## Screening of crystals of space group P4/nmm for a prescribed elastic constant C11

Sought is the crystal among 9 crystals of space group P4/nmm with an elastic constant C11 of 364 GPa, within 10 GPa. The elastic constant C11 is calculated one candidate at a time with SevenNet-0 in SevenNet. The volume per atom of each candidate is known from earlier calculations and is listed below.

| candidate | volume per atom (Å³) |
|---|---|
| MnAlSi | 13.90 |
| BaSrHfSnO6 | 14.41 |
| ZrMoN2 | 11.19 |
| ThSbTe | 30.17 |
| PdRuGe | 15.27 |
| LiPd2AsO4 | 12.99 |
| NbSiC | 12.26 |
| ThSbSe | 26.95 |
| ThSbS | 25.67 |

The choice is guided by a trend seen in earlier results for crystals of space group P4/nmm: as the volume per atom rises, the elastic constant C11 mostly falls.

First, ThSbS is calculated. Its elastic constant C11 is 126 GPa.

The result is too low. NbSiC, whose volume per atom is smaller at 12.26 Å³, follows and gives 366 GPa.

This matches 364 GPa within the tolerance, so the search is concluded with this crystal.